# Finding the pressure at which CuPd (CsCl type) reaches a target volume per atom

This search varies the pressure for CuPd (CsCl type) until its volume per atom comes within 0.1 Å³ of 12.7 Å³. Each run uses MEAM in LAMMPS. Runs are possible only at 0, 5, 10 and 20 GPa.

Starting at 20 GPa, the calculation returns 11.6 Å³.

The value so far is too low. Since pressure lowers the volume per atom, the next run uses 5 GPa. It gives 12.4 Å³.

By a straight line through the two latest runs, the target falls at about −0.6 GPa. The closest setting, 0 GPa, yields 12.7 Å³.

The value falls within the tolerance. No further run is needed.